In this example we search among 11 crystals of space group P4mm that contain oxygen. The goal is a minimum direct gap of 1.64 eV, within 0.08 eV. We run HSE06 calculations in VASP, one candidate after another. All structures had been relaxed in advance. That relaxation used rev-vdW-DF2, a different method.

Here are the candidates with their mean atomic mass. These values are known in advance.

```
candidate,mean atomic mass (u)
MgSn3O4,55.6
CdSnO2,65.8
CaCdSnO3,53.2
SnPbO3,74.8
ZrSn2Pb3O9,72.9
CdPbO2,87.9
ZnSn3O4,60.7
CdSn3O4,66.6
Zn2Ge3Sn3O8,52.0
SnPbO2,89.5
Mg2CdPbO4,54.0
```

We can use earlier results for crystals of space group P4mm that contain oxygen. In these, a higher mean atomic mass usually comes with a larger minimum direct gap. So the mean atomic mass helps us choose.

We start with SnPbO2. The calculation gives 2.54 eV. The target is lower than this. We move to a crystal with a lower mean atomic mass. That is ZrSn2Pb3O9, at 72.9 u. The result is 3.87 eV. Here the rule of thumb fails. ZrSn2Pb3O9 moved us away from the target. The mean atomic mass does not explain everything. We continue. Since the value is too high, a candidate with a lower mean atomic mass is chosen, namely CaCdSnO3 (53.2 u). The calculation gives 1.93 eV. The value lies above the target. The next candidate should have a lower mean atomic mass. Zn2Ge3Sn3O8 has 52.0 u, and it gives 1.70 eV. This is the crystal we were looking for. The search stops here.